Candidates from 8 crystals that contain fluorine are calculated one by one with PBEsol in Quantum ESPRESSO until one has a c-axis thermal expansion coefficient at 300 K of 59 ×10⁻⁶/K within 1 ×10⁻⁶/K.

The shear modulus of each candidate, known from earlier calculations, is listed below.

```
candidate  structure  shear modulus (GPa)
GaF3            R-3c                45.17
LiHF2           R-3m                19.96
AlF3            R-3c                59.75
BaClF         P4/nmm                20.33
SrClF         P4/nmm                26.79
PbClF         P4/nmm                21.23
KHF2          I4/mcm                15.03
MgF2          rutile                50.94
```

The choice uses the trend found earlier for crystals that contain fluorine: a higher shear modulus mostly comes with a smaller c-axis thermal expansion coefficient at 300 K. The first candidate, BaClF, gives 14 ×10⁻⁶/K. Too low. The next candidate has a lower shear modulus: KHF2, at 15.03 GPa, gives 59 ×10⁻⁶/K. It is thus the crystal sought, identified after two runs.